## Finding a crystal with the required density among crystals that contain scandium

Task: among 11 crystals that contain scandium, identify one whose density is 8.2 g/cm³ to within 0.2 g/cm³. The density is obtained with PBE calculations in VASP, one crystal at a time. Known values of mean atomic mass for the candidates:

| candidate | mean atomic mass (u) |
|---|---|
| ScZn5 (P6/mmm) | 62.0 |
| Sc2Al3Fe (R-3m) | 37.8 |
| YSc5N6 (C2/m) | 33.1 |
| ScSb (P6_3/mmc) | 83.4 |
| Sc2AgAu (Heusler) | 98.7 |
| LiSc2AuO4 (C2/m) | 44.7 |
| ScNbS3 (R-3) | 46.8 |
| Na2ScTe2F (Cmmm) | 60.9 |
| ScIr6AsP3 (P-6) | 124.2 |
| ScNbSn2O6 (Amm2) | 47.1 |
| ScNbO4 (P2/c) | 33.6 |

Earlier results suggest that, for crystals that contain scandium, a higher mean atomic mass usually comes with a higher density, so we choose accordingly.

We begin with ScNbS3, which gives 3.9 g/cm³.

Since the value falls short of the target, we choose a higher mean atomic mass: ScSb (83.4 u), which gives 4.4 g/cm³.

Below target, so the next candidate has a higher mean atomic mass. This is ScIr6AsP3, at 124.2 u, giving 13.5 g/cm³.

A straight line through the last two results puts the target at a mean atomic mass of about 100.4 u. Of those left, Sc2AgAu is nearest (98.7 u) and gives 8.2 g/cm³.

That is close enough to the target, so this crystal is the answer.